For Fe2Ni (I4/mmm), we vary the pressure until the lattice parameter c matches 11.04 Å to within 0.01 Å, calculated with PBE in GPAW. No setting other than 0, 1.5, 3 and 4.5 GPa can be sampled.

The search begins at 0 GPa, with a result of 11.10 Å. 3 GPa is chosen next because the value is too high and pressure usually shortens the lattice parameters. This run gives 11.06 Å. Drawing a straight line through the last two results points to about 4.5 GPa. The run at 4.5 GPa, closest to this, gives 11.04 Å. The result is close enough to the target of 11.04 Å, so no further runs are needed.